This search asks which of 8 crystals that contain rhenium reaches a formation energy of -0.4402 eV/atom, within 0.0300 eV/atom. We use vdW-DF-cx in SIESTA and calculate one candidate at a time. Before starting, it helps to look at the volume per atom of the candidates, which earlier calculations have already provided.

```
candidate	structure	volume per atom (Å³)
ReMoS4	Pm	17.297
ReMoTe4	P-6m2	24.952
PtReS4	P2/m	17.549
ReMoS4	R3m	17.300
ReW3S8	P-6m2	17.504
Re3SnSe4S4	Pmm2	20.496
NbReTe3S	P3m1	23.705
TaReWP3	Cm	14.715
```

Earlier results for crystals that contain rhenium show that those with a larger volume per atom mostly have a higher formation energy. We used this to guide our choice of candidates.

The calculation for ReW3S8, the first candidate, gives -0.8793 eV/atom. Since we are below the target, we look for a larger volume per atom. For Re3SnSe4S4 it is 20.496 Å³, and the result is -0.2600 eV/atom. Since we are above the target, we look for a smaller volume per atom. For PtReS4 it is 17.549 Å³, and the result is -0.4338 eV/atom. This is the crystal we were looking for, so the search ends here after three runs.